## Looking through crystals that contain selenium for a given band gap

Using HSE06@PBE in GPAW 26.7.0, we calculate the band gap of 14 crystals that contain selenium one at a time until one comes to 1.058 eV, within 0.100 eV. All structures used here had first been relaxed with r2SCAN. Each candidate comes with a known mean atomic mass, as listed below.

```
candidate            mean atomic mass (u)
MgSe (wurtzite)                     51.64
MgCdSe2 (R3m)                       73.66
Zn3Cd5Te2Se2S4 (Cm)                 81.22
K3SeF (Pm-3m)                       43.05
Cs2CdSeSO6 (R3m)                    53.20
Zn5Te2Se3 (Imm2)                    81.90
NaHSeO4 (P2_1/c)                    23.85
Zn3Se2S (I-4m2)                     64.36
Zn3SeS2 (Cm)                        56.54
ZnCdSe2 (Pmc2_1)                    83.93
Zn2Pb2SeS3 (P3m1)                   90.04
MgCd7Se8 (P3m1)                     90.18
Zn3HgTe2Se2 (Pmm2)                 101.23
Zn2SeS (Cm)                         60.45
```

Previous results for crystals that contain selenium point to a simple trend, in which those with a higher mean atomic mass mostly have a smaller band gap. The choice of candidates follows this trend. MgSe goes first, with a band gap of 3.549 eV. Too high, so we move to a higher mean atomic mass and try Zn2Pb2SeS3 (90.04 u). Its result is 1.331 eV. The straight line through the last two results meets the target at a mean atomic mass of about 94.77 u, so MgCd7Se8, with 90.18 u, comes next. It gives 1.515 eV. The result for MgCd7Se8 moved away from the target, against the rule of thumb, so the mean atomic mass is not all that counts. We carry on with the search. To bring the result down, we choose Zn3HgTe2Se2, whose mean atomic mass is higher at 101.23 u. The calculation gives 1.090 eV. Zn3HgTe2Se2 meets the target with 1.090 eV, after four runs.